## Searching crystals that contain aluminium for a crystal with a wanted band gap

Which of 11 crystals that contain aluminium has a band gap of 0.767 eV, within 0.100 eV? We calculate the band gap one candidate at a time with r2SCAN+rVV10 in VASP 6.6.1. The geometries used here come from earlier relaxations with PBE.

Each candidate's mean atomic mass is already available, as shown below.

```
candidate           mean atomic mass (u)
AlCoAg2 (Heusler)                  75.41
Al2GaInN4 (I-42m)                  36.82
AlCu3 (Pmmn)                       54.41
Sc3AlO6 (R3)                       25.78
AlGaSbN (P3m1)                     58.12
AlSn2 (I4/mmm)                     88.13
ScAl6InN8 (R-3m)                   27.11
AlGa3In4N8 (Pm)                    50.47
ScAlGa2N4 (Pm)                     33.43
LuTiAl2O6 (P4/mmm)                 37.28
Al6Sb3As2P (Cm)                    59.00
```

Since earlier results for crystals that contain aluminium mostly pair a higher mean atomic mass with a smaller band gap, we choose candidates accordingly.

We start with AlGaSbN, which gives 0.000 eV. The value is too low, and AlGa3In4N8, having a lower mean atomic mass of 50.47 u, is therefore examined. It gives 0.747 eV. This is the crystal we were after, which completes the search.